Let's find which pressure brings the density of ZrHf2O6 (P-3m1) to 9.58 g/cm³, within 0.03 g/cm³. The calculations use PET-OMAD-S in UPET. Runs exist for 0, 5, 10 and 15 GPa. Those are the only settings we can pick from.

We start at 15 GPa and get 9.92 g/cm³. The current value is too high. It is known that pressure raises the density. Following that, the next setting is 10 GPa, with a result of 9.76 g/cm³. If we draw a straight line through the last two runs, it reaches the target at about 4.4 GPa. The nearest setting we can use is 5 GPa, and that gives 9.60 g/cm³. This is close enough to the target of 9.58 g/cm³, and we can stop.